Search over share of Sn replaced by Ge for a target lattice parameter a in SnSeS (single layer)

The search described below seeks the share of Sn replaced by Ge at which SnSeS (single layer) has a lattice parameter a of 3.78 Å, within 0.01 Å, with every run done with PBE in VASP. Runs are available at 0, 25, 50, 75 and 100 % and at no other settings, which means the setting in question can only be one of these.

At 50 %, the first value obtained is 3.67 Å. Being too low, this value calls for a second run to settle the direction, made at 25 % and giving 3.73 Å.

A linear estimate from the last two results places the target near 4 %. The closest setting available is 0 %, where the value is 3.78 Å. This lies within the tolerance, so the search ends here after three runs.